The task is to find the pressure at which the change in volume per atom of Sn2Pb2Se3S (I4/mmm) reaches −3.39 %, within 0.20 %. We answer this with PBE calculations in the unnamed plane-wave code. The available settings are 0.5, 1, 1.5 and 2 GPa. Nothing in between can be computed.

Our starting point is 0.5 GPa, with a result of −0.99 %. The first run, at the outermost setting, gave a value that is too high. With that, the search can only move in one direction. Next comes 1 GPa, with a result of −1.93 %. Fitting a straight line to the last two points gives about 1.78 GPa. The closest setting we can use is 2 GPa, with a result of −3.69 %. With the target between the results at 1 GPa and 2 GPa, the next setting is 1.5 GPa, which gives −2.83 %. The target of −3.39 % lies between the results for the neighbouring settings 1.5 GPa and 2 GPa, but neither result is within the tolerance. The closer of the two is 2 GPa, with −3.69 %. A straight line between the two results reaches −3.39 % at about 1.83 GPa.